A search was made among 9 crystals of three elements for a band gap of 3.7 eV, within 0.2 eV, with each candidate calculated in turn using rSCAN in Quantum ESPRESSO. These calculations were performed on structures relaxed in advance with r2SCAN.

Values of the mean atomic mass, already known for every candidate, are given in the table below.

| candidate | mean atomic mass (u) |
|---|---|
| ZnHgP (half-Heusler) | 99.0 |
| TaNbRh6 (P4/mmm) | 111.4 |
| ZrCdN2 (P3m1) | 57.9 |
| RbIO3 (R3m) | 52.1 |
| KBaI3 (P4/mbm) | 111.4 |
| PdIrSi2 (Pmn2_1) | 88.7 |
| ZrSiO4 (P4/nbm) | 30.6 |
| ZrZnN2 (P3m1) | 46.2 |
| CsNbO3 (P4mm) | 54.8 |

In earlier results for crystals of three elements, crystals whose mean atomic mass was higher mostly had a smaller band gap. Candidates were chosen with this in mind.

The search began with ZrCdN2, which gave a band gap of 1.5 eV. Being too low, the result led to the choice of ZrSiO4, a crystal with a lower mean atomic mass of 30.6 u, which yielded 3.9 eV. This crystal satisfied the requirement of 3.7 eV, and the search closed after two runs.